The target is a mean nearest-neighbour distance of 2.123 Å for Mg4ZnCdO6 (Pm), within 0.001 Å. The setting to vary is biaxial strain in the (001) plane. Each run uses r2SCAN in the unnamed code. The settings at which a calculation may be performed are restricted to -1, -0.5, 0, +0.5 and +1 %.

The first result is 2.113 Å. It comes from the run at 0 %. So far the result was too low. It is known that stretching a crystal usually moves its atoms apart. That pointed to +1 % as the next setting. The run gave 2.123 Å. This is within the tolerance. The search ends here.